Calculations with r2SCAN in VASP 6.6.1 are used to find a suitable share of Ga replaced by Al for Ga3In2SbAs4 (Cm). The target is a formation energy of −0.4201 eV/atom. The tolerance is 0.0040 eV/atom. Calculations are restricted to the settings 0, 33.3, 66.7 and 100 %.

The search starts at 33.3 %. The result is −0.3985 eV/atom. This value is too high. A single run does not show which direction lowers it. A second run is therefore made at 0 %. It gives −0.3694 eV/atom. A linear estimate from the last two runs puts the target near 58 %. The closest setting that can be used is 66.7 %. It gives −0.4190 eV/atom. The result is close enough to the target. The search finishes after three runs.